Here is the question. At which biaxial strain in the (111) plane does the density of GaP (zinc blende) reach 4.26 g/cm³, within 0.01 g/cm³? We answer it with PBEsol calculations in VASP. Nothing between the listed points is computed. The available settings are -3, -2, -1 and 0 %.

Start with 0 %. The value comes out at 4.17 g/cm³. Right now we are too low. From physics, stretching a crystal usually lowers its density. So the next run should use -2 %. That run gives 4.30 g/cm³. Use the last two points for a linear estimate. That gives about -1.4 %. The available setting nearest to it is -1 %, with 4.23 g/cm³. Look at -2 % and -1 %, which sit next to each other. The target 4.26 g/cm³ falls between their results. But neither one is close enough. Of the two, -1 % comes closest, at 4.23 g/cm³. Drawing a line between them, we would hit the target near -1.4 %.